Task: find the share of Zr replaced by Nb at which the Debye temperature of ZrC (rock salt) reaches 737.2 K, within 2.0 K. Calculations use PBEsol in Quantum ESPRESSO. No settings other than 0, 25, 50 and 100 % can be run.

The initial calculation is made at 0 % and returns 709.0 K. Setting 25 % was chosen next. The first run, at the end of the available range, had given a value below the target, which leaves only settings on one side. The run with 25 % gives 736.3 K. This agrees with the target within tolerance, which ends the search.